## Finding the share of Ge replaced by Si that gives ZnGeP2 (P-4m2) a target density

The question here is at which share of Ge replaced by Si the density of ZnGeP2 (P-4m2) reaches 4.3 g/cm³, within 0.1 g/cm³, and we answer it with PBEsol calculations in the unnamed plane-wave code. Only the settings 0, 33.3, 66.7 and 100 % are available for runs, so the search is limited to these.

A first run at 33.3 % comes out at 4.0 g/cm³.

The value is too low, and one run cannot show which direction helps, so we add a run at 100 %, giving 3.5 g/cm³.

The last step went the wrong way, so the next run is on the other side, at 0 %. It gives 4.2 g/cm³.

That meets the target: at 0 % the value is 4.2 g/cm³, after three runs in total.